The question addressed here is what biaxial strain in the (001) plane gives Zn2BeHgTe4 (C2) a minimum direct gap of 0.83 eV, to within 0.02 eV. Each step is a calculation with PBEsol, carried out in VASP 6.6.1. The available settings are limited to 0, +0.8, +1.6 and +2.4 %.

A first calculation at 0 % returns 0.93 eV.

The first run used a setting at one end of the available range, and its value was too high. Only settings on one side therefore remain, and the next is +0.8 %, which gives 0.86 eV.

Moving further in the same direction, to +1.6 %, gives 0.77 eV.

Between the neighbouring settings +0.8 % and +1.6 % the result passes through 0.83 eV, but no available setting lands within the tolerance. The best is +0.8 %, which gave 0.86 eV. By linear interpolation the target would be reached at about +1.07 %.